Among 9 crystals of space group C2/m, we want one with an effective electron mass of 0.390 mₑ, accepting a deviation of up to 0.020 mₑ. The candidates are run one by one with MS2 in VASP.

Earlier calculations already give the minimum direct gap for every candidate. These values are collected here.

```json
[
  {"candidate": "Cs2SnSe3", "minimum direct gap (eV)": 2.317},
  {"candidate": "Mg5CdO6", "minimum direct gap (eV)": 3.203},
  {"candidate": "Sr2ZrHfO6", "minimum direct gap (eV)": 4.161},
  {"candidate": "Sr2HfPbO6", "minimum direct gap (eV)": 2.484},
  {"candidate": "SiGe2SnO8", "minimum direct gap (eV)": 2.188},
  {"candidate": "YAlInN3", "minimum direct gap (eV)": 1.970},
  {"candidate": "YScAlN3", "minimum direct gap (eV)": 0.769},
  {"candidate": "Zr2HfSiO8", "minimum direct gap (eV)": 2.786},
  {"candidate": "ZrSi2GeO8", "minimum direct gap (eV)": 3.417}
]
```

We let earlier results guide the search. For crystals of space group C2/m, those with a larger minimum direct gap have mostly shown a larger effective electron mass.

The first candidate is ZrSi2GeO8, and its effective electron mass comes out as 0.857 mₑ. Since the value is too high, we picked SiGe2SnO8, which has a smaller minimum direct gap of 2.188 eV. The result is 0.253 mₑ. A straight line through the last two results puts the target at a minimum direct gap of about 2.467 eV. Of the remaining candidates, Sr2HfPbO6 (2.484 eV) comes nearest, and it gives 0.390 mₑ. This crystal is the one we were looking for, so the search stops here.